**Which of the crystals of two elements has the wanted maximum zone-centre phonon frequency without LO shift**

Which of 11 crystals of two elements has a maximum zone-centre phonon frequency without LO shift of 181 cm⁻¹, within 20 cm⁻¹? The maximum zone-centre phonon frequency without LO shift is calculated for one candidate at a time. The calculations use PBE+D3(BJ) in SIESTA. Each candidate's mean nearest-neighbour distance comes from an earlier calculation. The table gathers these values.

| candidate | structure | mean nearest-neighbour distance (Å) |
|---|---|---|
| InSe | P6_3/mmc | 2.69 |
| BaS | rock salt | 3.19 |
| CuCl | wurtzite | 2.31 |
| SiS2 | P6_222 | 2.16 |
| InSe | R3m | 2.68 |
| La2O3 | P-3m1 | 2.44 |
| Sn3N4 | P6_3/m | 2.06 |
| MgCl2 | R-3m | 2.52 |
| ZnS | P6_3mc | 2.34 |
| GaAs | zinc blende | 2.48 |
| SiSe2 | P6_222 | 2.32 |

Among crystals of two elements, a larger mean nearest-neighbour distance mostly goes with a lower maximum zone-centre phonon frequency without LO shift. Earlier results show this. We use it to pick the next candidate. Sn3N4 is calculated first. The result is 750 cm⁻¹. That is too high. So the next crystal should have a larger mean nearest-neighbour distance. The choice is BaS, with a mean nearest-neighbour distance of 3.19 Å. It gives 152 cm⁻¹. Too low. The next candidate needs a smaller mean nearest-neighbour distance. That is InSe (R3m), at 2.68 Å. Its result is 228 cm⁻¹. This lies above the target. A larger mean nearest-neighbour distance should help. InSe (P6_3/mmc) is taken next, with a mean nearest-neighbour distance of 2.69 Å. The result is 227 cm⁻¹. The search ends here without a match. The results so far and the guiding rule place the wanted mean nearest-neighbour distance between 2.69 Å and 3.19 Å. No untried candidate falls in that range. The closest result came from BaS, with 152 cm⁻¹.